### Which strain along [001] under uniaxial stress gives CaS (rock salt) the volume per atom we want?

For CaS (rock salt), which strain along [001] under uniaxial stress gives a volume per atom of 22.61 Å³, within 0.03 Å³? I find out by running PBEsol calculations in VASP 6.6.1. For this exercise, runs are possible at -1.2, 0, +1.2 and +2.4 % only.

The first calculation is at 0 %. It gives 22.41 Å³. With the value too low, I look at what we know: stretching a crystal usually gives it more volume. This points me to +1.2 %, and that run gives 22.60 Å³. The result lies within the tolerance, so I am done after two runs.